**Adjusting the band gap of TiSnPb2O6 (Pmm2) by varying the biaxial strain in the (100) plane**

To determine the biaxial strain in the (100) plane at which TiSnPb2O6 (Pmm2) attains a band gap of 1.926 eV, within 0.010 eV, a series of PBEsol calculations was carried out in VASP 6.6.1. Calculations are available only at -1, 0, +1 and +2 %, so the search is confined to these settings.

The first calculation, at 0 %, gives 2.143 eV.

To learn how the value responds, a second run at +1 % follows the first, too high, result. It gives 2.064 eV.

A straight line through the last two results reaches the target at about +2.7 %. The nearest available setting is +2 %, which gives 1.932 eV.

This is close enough to the target of 1.926 eV, and the search ended after three runs.